**Identifying, among films with (100) faces, a crystal with the required ionisation energy**

Calculations with VASP 6.6.1, using PBE, are performed candidate by candidate in order to find which of 14 films with (100) faces has an ionisation energy of 6.5 eV, within 0.1 eV.

The band gap of every candidate is already known from previous calculations. The values are as follows.

| candidate | crystal structure | film | band gap (eV) |
|---|---|---|---|
| NbCuO3(100) | C2/m | 7.6 Å | 1.458 |
| GaInO3(100) | C2/m | 12.9 Å | 1.611 |
| ZrO2(100) | P4_2/mnm | 12.3 Å | 3.672 |
| SrCaTi2O6(100) | I-42m | 10.9 Å | 2.600 |
| GaIn4As3P2(100) | Imm2 | 8.5 Å | 0.894 |
| TeSe(100) | C2 | 11.0 Å | 0.718 |
| Mg2SnO4(100) | Pbam | 10.4 Å | 1.719 |
| SnPbSe2(100) | P4/nmm | 8.7 Å | 0.836 |
| In2SeS2(100) | C2 | 9.9 Å | 0.931 |
| InHO2(100) | Pmn2_1 | 6.7 Å | 1.581 |
| ScAlInN3(100) | – | 10 Å, Sc at the surface | 1.396 |
| In3SbAsP(100) | Imm2 | 4.4 Å | 0.959 |
| CdHg4Te5(100) | I-4m2 | 7.1 Å | 0.748 |
| CdSnO3(100) | C2/m | 5.8 Å | 1.016 |

Among films with (100) faces, a larger band gap has generally gone together with a higher ionisation energy in earlier results. The search makes use of this.

Starting with ZrO2(100), one obtains an ionisation energy of 7.5 eV. As the result exceeds the target, the next candidate should have a smaller band gap. Mg2SnO4(100), with 1.719 eV, yields 6.5 eV. This is the crystal that was sought, and the search ends after two runs.